Search over biaxial strain in the (001) plane for a set static permittivity of Li2HfO3 (C2/m)

The question is which biaxial strain in the (001) plane brings the static permittivity of Li2HfO3 (C2/m) to 17.4, within 0.3. Calculations with LDA in VASP answer it. Runs are possible only at 0, +1, +2 and +3 %.

The first run, at 0 %, gives 16.3. The first setting lay at the edge of the range. The resulting value was too low. The search could only continue in one direction. It continued with +2 %. The value there is 19.4. A straight line through the last two results points to roughly +0.7 %. The next run uses +1 %, the nearest setting. It yields 17.5. The target is met at +1 %, with 17.5. In total, three runs were needed.